Using PBEsol in Quantum ESPRESSO 7.5, I looked for the share of Al replaced by Ga that brings the formation energy of TiAl3O6 (R3) to −2.676 eV/atom, to within 0.040 eV/atom. Keep in mind that we can run it at 0, 33.3, 66.7 and 100 %, and at no other setting.

Starting at 66.7 %, the result was −2.408 eV/atom.

That is too high, and from one run alone it isn't clear which way to go, so the second run was at 33.3 %. It gave −2.690 eV/atom.

With −2.690 eV/atom at 33.3 %, the target is met. In all, this took two runs.